## Finding the pressure that sets the volume per atom of NaCl (rock salt)

The target is a volume per atom of 20.167 Å³ for NaCl (rock salt), within 0.100 Å³. The setting to vary is the pressure. Each run uses SCAN in GPAW 26.7.0. The available settings are 0, 1, 2, 3 and 4 GPa, and no others.

Start at 0 GPa. The result is 21.706 Å³. The result is too high. Recall that pressure lowers the volume per atom. We therefore try 1 GPa and get 21.045 Å³. The last two runs give a straight line. It reaches the target at about 2.3 GPa. We run at 2 GPa, the nearest setting, and get 20.476 Å³. Draw a straight line through the last two results. It meets the target near 2.5 GPa. So the next run is at 3 GPa, which gives 19.981 Å³. Settings 2 GPa and 3 GPa are neighbours. The target 20.167 Å³ lies between their results. Neither result is close enough. 3 GPa comes closest, with 19.981 Å³. On a straight line between the two, the target is reached at about 2.6 GPa.